Target: a density of 5.230 g/cm³ for SrSb2O6 (P-31m), within 0.010 g/cm³, set by biaxial strain in the (0001) plane. Runs use PET-OMat-S in UPET. Runs can be performed at -3.6, -2.4, -1.2 and 0 % and at no other setting.

The search begins at -3.6 %, giving 5.445 g/cm³. The current value is too high. It is known that stretching a crystal usually lowers its density, so the search moves to -2.4 % and obtains 5.371 g/cm³.

The last two runs, joined by a straight line, reach the target at about -0.1 %. The run at 0 %, the nearest setting, yields 5.231 g/cm³. The result is within the tolerance, so the search stops here, after three runs.